This search looks for the biaxial strain in the (001) plane that gives Mg2C3 (Pnnm) a volume per atom of 12.344 Å³, within 0.020 Å³. All runs use HSE06 in VASP. Only a fixed set of settings is available for runs, namely -3.6, -2.4, -1.2 and 0 %.

We start at -3.6 % and get 12.043 Å³. Running -2.4 % next gives 12.186 Å³. The choice of side comes from the fact that stretching a crystal usually gives it more volume, and the value before it was too low. From a straight line through the last two points, the target should be at roughly -1.1 %. At -1.2 %, the nearest setting, we get 12.344 Å³. That lands within the tolerance, so we are done after three runs.

The table below collects every run from this page, in the order they were made.

```
strain (%)  volume per atom (Å³)
-3.6                      12.043
-2.4                      12.186
-1.2                      12.344
```